This search looks for the thickness of a film with (11-20) faces that brings the electron affinity of CsKPtBr3Cl3 (R3m) to 4.753 eV (tolerance 0.030 eV). Calculations use PBEsol in SIESTA. The crystal structures were relaxed beforehand with PBE. The available settings are limited to 3.7, 7.5, 11.2 and 15 Å, and the answer must be sought among these.

The first run, at 11.2 Å, gives 4.993 eV. That is too high, and one run doesn't show which way to go, so we tried 15 Å next. It gives 5.016 eV. The last step went the wrong way, so next is 7.5 Å, on the other side. It gives 4.742 eV. That is within the tolerance, so the search stops here after three runs.